Exercise: at which share of Pd replaced by Au does the bulk modulus of Pd (fcc) reach 203 GPa, within 2 GPa? We answer this with PBEsol calculations in VASP. Consider only 0, 25, 50, 75 and 100 %, since runs at any other setting are not possible here.

Start with 25 %. The result is 197 GPa.

The first value lies below the target. A second run at 0 % is needed to find the direction, and it yields 206 GPa. The settings 0 % and 25 % are neighbours, and the target 203 GPa lies between their results, but neither result is within the tolerance. The closer of the two is 0 %, with 206 GPa. Linear interpolation between the two results reaches the target at about 8 %.